At what biaxial strain in the (001) plane does the minimum direct gap of SiO2 (I-42d) reach 5.697 eV, to within 0.010 eV? We answer this with calculations using PBEsol in Quantum ESPRESSO 7.5. Only the settings -3, -1.5, 0, +1.5 and +3 % are open to calculation, and no values in between can be tried.

The first run, at 0 %, gives 5.835 eV.

We are above the target, and one run cannot show the way. A second run, at -3 %, gives 5.951 eV.

Drawing a straight line through the last two results, we expect the target at roughly +3.6 %. We run at +3 %, the closest available setting, and obtain 5.700 eV.

This result lies within the tolerance, which completes the search.